At what share of S replaced by N does the lattice parameter a of ScS (rock salt) come to 5.15 Å, within 0.03 Å? To answer this, we carried out PBEsol calculations with VASP. The setting can take only the values 0, 25, 50, 75 and 100 %, and no other values were available for the calculations.

A first run at 75 % gives 4.66 Å. This falls short of the target. A second run, at 25 %, is needed to see which way the value moves, and it gives 5.00 Å. A straight line through the last two runs reaches the target at about 3 %. The nearest available setting is 0 %, which gives 5.15 Å. With this, the target of 5.15 Å is met within the tolerance, and the search is finished after three runs.

The table below lists all runs described above, in the order in which they were carried out.

| share replaced (%) | a (Å) |
|---|---|
| 75 | 4.66 |
| 25 | 5.00 |
| 0 | 5.15 |